One candidate at a time, calculations with SevenNet-0 in SevenNet 0.13.0 determine the maximum zone-centre phonon frequency without LO shift until one of 11 crystals that contain hafnium gives 527.1 cm⁻¹ within 10.0 cm⁻¹.

Earlier calculations provide the mean nearest-neighbour distance of every candidate. The table shows these values.

```
candidate    structure  mean nearest-neighbour distance (Å)
ZrHf3N4           Cmmm                               2.2612
Hf2PC              R3m                               2.2351
Zr3HfAlInN2       P3m1                               2.4576
BaSc2HfO6        I-42m                               2.1392
ZrHf2CN            R3m                               2.2293
Y4ZrHfO10         Amm2                               2.1373
HfGeSO2         P4/mmm                               2.3017
Hf2CN4           P-3m1                               1.7188
Mg4HfGeO8         P3m1                               1.9169
BaHf2PbO6        I-42m                               2.2316
SrHf2PbO6         P4mm                               2.1804
```

Earlier results for crystals that contain hafnium show that those with a larger mean nearest-neighbour distance mostly have a lower maximum zone-centre phonon frequency without LO shift. This guides the choice of candidates.

ZrHf3N4 comes first and gives 489.9 cm⁻¹.

That is too low, so the next candidate has a smaller mean nearest-neighbour distance: Hf2PC, with a mean nearest-neighbour distance of 2.2351 Å. It gives 534.0 cm⁻¹.

The crystal therefore fits the target, which ends the search.